The aim here is to identify, among 10 crystals of space group C2/m, a crystal whose volume per atom equals 21.32 Å³ within 0.20 Å³. Candidates are calculated one after another with rVV10 in VASP.

Each candidate is listed below with its mean atomic mass, which does not need to be calculated.

```
candidate   mean atomic mass (u)
PbSe                      143.09
AsS2                       46.35
Li5TaO5                    26.88
PS2                        31.70
PdSiS3                     46.14
TiSn2Se2S4                 63.50
CrPS4                      35.20
SbS2                       61.96
ZrPtS4                     69.09
BiS2                       91.03
```

In earlier results for crystals of space group C2/m, the mean atomic mass and the volume per atom mostly rise together, those with a higher mean atomic mass having a larger volume per atom. This serves as a guide to the choice.

The first candidate is PbSe, for which the volume per atom comes out as 32.68 Å³. Since the value exceeds the target, the next candidate should have a lower mean atomic mass. The choice falls on ZrPtS4 (69.09 u), which gives 21.41 Å³. Accordingly, this is the crystal that was looked for, and no further candidates need be examined.